Using PBE in SIESTA, I calculate the maximum zone-centre phonon frequency without LO shift of 14 crystals that contain lead one by one until one comes to 282 cm⁻¹, within 20 cm⁻¹. For each candidate I already have the mean atomic mass, shown in the table below.

```
candidate    structure  mean atomic mass (u)
GePbO4            Cmmm                    57
BaPtPb           P-6m2                   180
GePbS4            Cmmm                    68
SrSi2PbO6       P4/mmm                    45
SrPbO2          P4/mmm                    82
GePbSe4           Cmmm                    99
BaCa2PbO        P4/mmm                    88
Au2Pb      cubic Laves                   200
SrNb2PbO6       P4/mmm                    58
ZnPbSeS           Pmm2                    96
SiPb3           P6_3mc                   162
Au2PdPbO4        I-4m2                    96
Pb2TeSe           P3m1                   155
SnPbTe2           R-3m                   145
```

Among crystals that contain lead, earlier results show that a higher mean atomic mass mostly comes with a lower maximum zone-centre phonon frequency without LO shift. So I use the mean atomic mass to decide which candidate to try.

1. My first calculation is for GePbSe4, which gives 179 cm⁻¹.
2. Too low. The next candidate should have a lower mean atomic mass, so I pick GePbS4 (68 u), which gives 287 cm⁻¹.

So this crystal is the one I wanted, and I stop here.